**Search over pressure for a target lattice parameter b in AlGa2P3 (Cm)**

The task was to find the pressure at which the lattice parameter b of AlGa2P3 (Cm) reached 3.849 Å, within 0.003 Å. This was determined with WC calculations in SIESTA. Runs were possible only at 0, 1, 2, 3 and 4 GPa.

The first run, at 0 GPa, gave 3.865 Å.

The last result was too high. The next setting, 2 GPa, was chosen on the side indicated by the fact that pressure usually shortens the lattice parameters. It gave 3.834 Å.

A straight-line estimate through the last two results gave roughly 1.0 GPa. Rounded to the nearest available setting, 1 GPa, this yielded 3.849 Å.

The tolerance was met, and the search ended here.

The runs described above are listed below in the order in which they were carried out.

```
pressure (GPa)	b (Å)
0	3.865
2	3.834
1	3.849
```